**A crystal with a chosen elastic constant C11 among crystals of three elements**

Among 12 crystals of three elements, we look for one with an elastic constant C11 of 118.7 GPa, within 10.0 GPa. Each candidate is calculated in turn with r2SCAN+rVV10 in the unnamed plane-wave code. For each candidate, the formation energy is already known from previous calculations:

```json
[
  {"candidate": "Lu2Zr2O7 (Fd-3m)", "formation energy (eV/atom)": -3.77},
  {"candidate": "SrBi2O6 (P-31m)", "formation energy (eV/atom)": -1.55},
  {"candidate": "BaHgO2 (R-3m)", "formation energy (eV/atom)": -1.79},
  {"candidate": "MgTiO3 (R3c)", "formation energy (eV/atom)": -3.28},
  {"candidate": "Al4Se3S (P3m1)", "formation energy (eV/atom)": -0.87},
  {"candidate": "ZnBe3O4 (I-42m)", "formation energy (eV/atom)": -2.60},
  {"candidate": "Ga2CoS4 (P-3m1)", "formation energy (eV/atom)": -0.77},
  {"candidate": "WMoSe4 (P-6m2)", "formation energy (eV/atom)": -0.69},
  {"candidate": "GaInSe2 (P6_3mc)", "formation energy (eV/atom)": -0.64},
  {"candidate": "MgSiO3 (R3c)", "formation energy (eV/atom)": -2.92},
  {"candidate": "NbSnS4 (P-3m1)", "formation energy (eV/atom)": -0.89},
  {"candidate": "Sc2Te2Se (R-3m)", "formation energy (eV/atom)": -1.56}
]
```

Previous work on crystals of three elements shows that their formation energies and elastic constants C11 mostly move in opposite directions, which guides the selection. The first candidate is NbSnS4, with an elastic constant C11 of 151.0 GPa. The last value is too high. A higher formation energy points to GaInSe2, at −0.64 eV/atom, which gives 83.2 GPa. Based on a straight line through the last two values, the target lies at a formation energy of approximately −0.77 eV/atom. The closest candidate not yet calculated is Ga2CoS4, at −0.77 eV/atom, and its result is 120.7 GPa. The search stops here, since this crystal meets the requirement. It took three runs.